Searching crystals of space group P2_1/c for a target band gap

Among 10 crystals of space group P2_1/c, we look for one with a band gap of 3.92 eV within 0.20 eV. PBE0@PBE calculations in GPAW handle one candidate after the other. Before these calculations, we relax all crystal structures with r2SCAN. Below, we list the mean atomic mass that is already known for each candidate.

```json
[
  {"candidate": "CaMgTe4", "mean atomic mass (u)": 95.8},
  {"candidate": "ZrHfO4", "mean atomic mass (u)": 55.6},
  {"candidate": "Li2SeO4", "mean atomic mass (u)": 22.4},
  {"candidate": "TaNO", "mean atomic mass (u)": 70.3},
  {"candidate": "NaTeHO4", "mean atomic mass (u)": 30.8},
  {"candidate": "Na3YCl6", "mean atomic mass (u)": 37.1},
  {"candidate": "WO3", "mean atomic mass (u)": 58.0},
  {"candidate": "NaHSO4", "mean atomic mass (u)": 17.2},
  {"candidate": "HgP4", "mean atomic mass (u)": 64.9},
  {"candidate": "NaHSeO4", "mean atomic mass (u)": 23.9}
]
```

For crystals of space group P2_1/c, earlier results link a higher mean atomic mass to a smaller band gap in most cases, and the choice of the next candidate follows this trend.

1. The search begins with NaHSO4, which gives 8.55 eV.
2. To bring the value down, the next candidate is HgP4, with a higher mean atomic mass of 64.9 u. It gives 1.83 eV.
3. A straight line through the last two results puts the target at a mean atomic mass of about 50.1 u. Among the remaining candidates, ZrHfO4 comes nearest (55.6 u), and it gives 6.40 eV.
4. From a straight line through the last two points, the target lies at a mean atomic mass near 60.6 u. The nearest remaining crystal, WO3 at 58.0 u, returns 3.84 eV.

This crystal meets the target, and the search ends.